### Finding the biaxial strain in the (0001) plane that sets the volume per atom of Mg2TiGeO6 (R3)

This search finds the biaxial strain in the (0001) plane for which the volume per atom of Mg2TiGeO6 (R3) equals 10.11 Å³ within 0.02 Å³. Calculations: rigid-ion Morse, LAMMPS 22 Jul 2025. The available settings are -3, -2, -1 and 0 %. No other settings can be run.

The first run, at 0 %, gives 10.24 Å³. The current value is too high, and stretching a crystal usually gives it more volume. We therefore try -1 % and get 10.10 Å³. That matches 10.11 Å³ within the tolerance, and the search is done.